The task is to bring the volume per atom of CsKINO8 (I-4m2) to 19.47 Å³, within 0.01 Å³, by changing the strain along [110] under uniaxial stress. Each run is a PBE calculation in SIESTA 5.4.2. The available settings are -1.2, 0, +1.2 and +2.4 %. Runs at any other setting are not possible.

We start at 0 %. The result is 19.40 Å³.
With the value too low, and knowing that stretching a crystal usually gives it more volume, we choose +2.4 %. This run gives 19.52 Å³.
We draw a straight line through the last two results. It meets the target near +1.4 %. We run at +1.2 %, the closest setting, and get 19.46 Å³.
The value matches 19.47 Å³ within the tolerance, and no further run is needed.